The goal is a crystal with a density of 5.350 g/cm³, within 0.300 g/cm³, from a pool of 14 crystals of space group Cm. Calculations with MACE-MPA-0, run in MACE 0.3.16, check the candidates one by one. What is known in advance is the mean atomic mass of each candidate, given in the following table.

| candidate | mean atomic mass (u) |
|---|---|
| Mg4Zn3O7 | 29.0 |
| Co4NiCu | 59.7 |
| MgHg3Te4 | 142.1 |
| Mg5SeS4 | 32.9 |
| Si2Ge2Sn | 64.0 |
| NiAuPdPt | 139.3 |
| Al2Ga2AsP3 | 45.2 |
| AlIn5As6 | 87.6 |
| Ga3In3Sb2N4 | 71.1 |
| Zn3Al2SnO8 | 35.5 |
| Si6Ge2SnC3 | 39.0 |
| Mg2Zn2CdCuO6 | 37.6 |
| Si10GePb | 46.7 |
| PdPtSiGe | 100.6 |

The search is guided by earlier results for crystals of space group Cm, in which a higher mean atomic mass usually came with a higher density.

Calculated first, Mg4Zn3O7 yields a density of 4.869 g/cm³. The value falls short, which calls for a higher mean atomic mass. Next comes Zn3Al2SnO8, with 35.5 u, and it yields 5.293 g/cm³. The value lies within the tolerance, which makes this crystal the answer to the search.